Looking through sheets that contain tin for the minimum direct gap we are after

We have 10 sheets that contain tin. We want one with a minimum direct gap of 1.16 eV, give or take 0.04 eV. Each candidate is calculated separately with PBEsol in VASP 6.6.1.

From earlier calculations, we already know the mean nearest-neighbour distance of each candidate. Here they are.

```
candidate    mean nearest-neighbour distance (Å)
CdSnBi2S6                                 2.5534
Pt2SnS6                                   2.3973
CaSn3O4                                   2.1695
Pt2SnSe6                                  2.5193
Sn2Pb2P2IBr                               2.7145
SiSnCS                                    2.0068
SrSn3O4                                   2.1781
SnPbSeS                                   2.6672
Hf2SnS6                                   2.5082
BaSn3O4                                   2.1931
```

Here is a rule of thumb for sheets that contain tin. When the mean nearest-neighbour distance is larger, the minimum direct gap is mostly smaller. Earlier results support this, and we use it to choose.

We start with Hf2SnS6. The result is 1.53 eV. That is too high. So we want a crystal whose mean nearest-neighbour distance is larger. We take SnPbSeS, with a mean nearest-neighbour distance of 2.6672 Å. It gives 0.85 eV. Draw a straight line through the last two results. It puts the target at a mean nearest-neighbour distance of about 2.5947 Å. Of the crystals left, CdSnBi2S6 comes nearest, at 2.5534 Å. It gives 1.16 eV. This meets 1.16 eV within the tolerance. So the search has found its crystal.